Tuning the in-plane stress of CsCl (CsCl type) by biaxial strain in the (111) plane

The aim is to find the biaxial strain in the (111) plane at which CsCl (CsCl type) has an in-plane stress of 0.33 GPa, within 0.05 GPa. Method: PBEsol in Quantum ESPRESSO 7.5. The search is limited to -1.5, -0.75, +0.75 and +1.5 %, as runs at other settings are not possible.

The search starts at -1.5 %, with a result of -0.54 GPa.

The value so far is too low. Since more stretching needs more tensile stress, the next setting is +0.75 %. It gives 0.24 GPa.

The last step went the right way but not far enough. At +1.5 %, further on, the result is 0.47 GPa.

Neither neighbour is within the tolerance: +0.75 % and +1.5 % bracket 0.33 GPa but both miss. Closest: +0.75 %, at 0.24 GPa. A straight line between the two gives roughly +1.04 %.